**Search among crystals that contain germanium for a set density of states near the Fermi level**

Which of 13 crystals that contain germanium has a density of states near the Fermi level of 0.136 states/eV per atom, to within 0.010 states/eV per atom? Each candidate is calculated in turn with WC in Elk 10.4.9. All structures used here had previously been relaxed with PBE.

The candidates are listed below with their mean atomic mass, which is already known.

```
candidate,mean atomic mass (u)
Ta4GeC3 (P-43m),104.1
NiRuGe2 (P4/mmm),76.3
TaGe (P6_3/mmc),126.8
CdGeN2 (P3m1),53.3
Ta2SiGe (Pmmm),115.7
LuGaGe (P-6m2),105.8
YCd2Ge2 (P-3m1),91.8
Cu3Ge (Cu3Au type),65.8
HfTiSi2Ge2 (C2),71.3
LaGePb (P-6m2),139.6
Ge2SnPb3C2 (P3m1),113.7
YAl2Ge2 (P-3m1),57.6
TiGe (P6_3/mmc),60.2
```

In earlier results for crystals that contain germanium, those with a higher mean atomic mass have mostly had a higher density of states near the Fermi level. This trend, which holds for crystals that contain germanium, is used to guide the choice.

The first calculation, for LuGaGe, gives a density of states near the Fermi level of 0.296 states/eV per atom. The value is above the target. The next candidate has a lower mean atomic mass: NiRuGe2, at 76.3 u, which gives 0.563 states/eV per atom. Against expectation, the value for NiRuGe2 is further from the target, so the mean atomic mass is only part of the picture. As the result is too high, the search moves to a lower mean atomic mass, choosing CdGeN2 (53.3 u). This gives 0.141 states/eV per atom. CdGeN2 meets the target with 0.141 states/eV per atom, after three runs.